**Searching crystals that contain niobium for a chosen density of states near the Fermi level**

Among 9 crystals that contain niobium, we search for one whose density of states near the Fermi level equals 1.225 states/eV per atom to within 0.040 states/eV per atom. Each candidate is calculated in turn with r2SCAN+SOC in the unnamed code.

The volume per atom of every candidate is already known from earlier calculations and is collected below.

| candidate | volume per atom (Å³) |
|---|---|
| Nb2GeC (P6_3/mmc) | 14.4 |
| TiNbSi2Ge2 (F222) | 15.1 |
| Nb2CN (Pmmn) | 11.0 |
| Nb3In (Pm-3n) | 18.7 |
| NbC (rock salt) | 11.3 |
| Nb2Mo2CN3 (P3m1) | 10.5 |
| Nb2W (I4/mmm) | 17.2 |
| Nb5Mo3 (P4/mmm) | 17.0 |
| Ti2Nb (Cmcm) | 17.6 |

For crystals that contain niobium, earlier results indicate that the density of states near the Fermi level is mostly higher where the volume per atom is larger. This relation helps in choosing which candidate to try. A first calculation on Nb3In yields 1.473 states/eV per atom. Being above the target, this result leads us to Nb5Mo3, which has a smaller volume per atom of 17.0 Å³. The calculation returns 0.815 states/eV per atom. Drawing a straight line through the two most recent results, the target corresponds to a volume per atom of roughly 18.1 Å³. Of the candidates left, Ti2Nb (17.6 Å³) is nearest, and its result is 1.214 states/eV per atom. The search thus ends with this crystal, which matches the target of 1.225 states/eV per atom within the tolerance. In total it took three runs.